**Search over biaxial strain in the (001) plane for a given density of AlIn2Sb2N (I-4m2)**

The aim is to find the biaxial strain in the (001) plane at which the density of AlIn2Sb2N (I-4m2) reaches 5.59 g/cm³, within 0.01 g/cm³. This is determined from PBEsol calculations in CP2K. No runs can be made at settings other than -3, -2, -1 and 0 %.

The first run, at −1 %, gives 5.49 g/cm³.

The next run uses −3 % and gives 5.59 g/cm³. It was chosen because the value so far is too low and stretching a crystal usually lowers its density.

The value falls inside the tolerance, which ends the search.